# Screening crystals of space group Fm-3m that contain bromine by minimum direct gap

We search 12 crystals of space group Fm-3m that contain bromine for a minimum direct gap of 3.434 eV, within 0.090 eV. Candidates are calculated one by one with HSE06 in VASP. The geometries come from an earlier relaxation with PBE.

The mean atomic mass is already known for each candidate.

| candidate | mean atomic mass (u) |
|---|---|
| Rb2SnBr6 | 85 |
| CsTlBr3 | 115 |
| Cs2ScInBr6 | 91 |
| Rb2ScAgBr6 | 80 |
| Cs2CuAsBr6 | 88 |
| Cs2InAgBr6 | 97 |
| Cs2LiInBr6 | 87 |
| K2CuBiBr6 | 83 |
| Cs2InCuBr6 | 92 |
| Cs2TlBiBr6 | 116 |
| Na2YAuBr6 | 81 |
| K2PtBr6 | 84 |

A guide for crystals of space group Fm-3m that contain bromine: when the mean atomic mass is higher, the minimum direct gap is mostly smaller. Earlier results show this.

The first candidate is Rb2ScAgBr6. Its minimum direct gap comes out as 4.349 eV.

That is too high. So we take a crystal with a higher mean atomic mass: Cs2ScInBr6, at 91 u. It gives 3.394 eV.

So this crystal is the one. The search took two runs.